For MnFe2Si (R-3m), the question is at which biaxial strain in the (11-20) plane the volume per atom reaches 10.86 Å³, within 0.02 Å³. Calculations with MACE-MPA-0 in MACE answer it one run at a time. It helps to keep in mind that the calculations cover just -0.75, 0, +0.75 and +1.5 %, and nothing beyond these settings.

A first calculation at -0.75 % yields 10.73 Å³.

It is known that stretching a crystal usually gives it more volume. Because the result obtained so far is too low, the next run uses 0 %, and it yields 10.85 Å³. With this, the target of 10.86 Å³ is met within the tolerance, and no further runs are needed.